Among 11 films with (001) faces that contain molybdenum, we look for a density of states near the Fermi level of 0.789 states/eV per atom, within 0.030 states/eV per atom, by computing one candidate at a time with PBE in GPAW 26.7.0. The following table collects the mean nearest-neighbour distance of each candidate as obtained in earlier calculations.

```
candidate      crystal structure                     film  mean nearest-neighbour distance (Å)
NbMoC2(001)                    –   9 Å, Mo at the surface                                 2.14
W5Mo2(001)                  C2/m                   10.5 Å                                 2.64
NbWMoSi6(001)                  –  10 Å, Nb at the surface                                 2.59
HfWMoSi6(001)                  –  10 Å, Hf at the surface                                 2.56
Fe2MoB4(001)                Immm                   12.6 Å                                 1.95
MoAs(001)                      –  10 Å, Mo at the surface                                 2.50
W2Mo3(001)                     –    8 Å, W at the surface                                 2.66
Au2Mo3(001)                    –   8 Å, Au at the surface                                 2.77
Mo(001)                      bcc                    7.9 Å                                 2.66
Nb3Mo2C5(001)                  –  11 Å, Mo at the surface                                 2.16
WMo6(001)                   C2/m                    5.2 Å                                 2.55
```

For films with (001) faces that contain molybdenum, a larger mean nearest-neighbour distance mostly goes with a higher density of states near the Fermi level in earlier results. We use this trend to choose the next candidate. The first candidate is Au2Mo3(001), whose density of states near the Fermi level comes out at 0.961 states/eV per atom. To bring the value down, we move to W5Mo2(001), which has a smaller mean nearest-neighbour distance (2.64 Å). Its result is 0.799 states/eV per atom. This crystal is therefore the one we look for, and the search ends.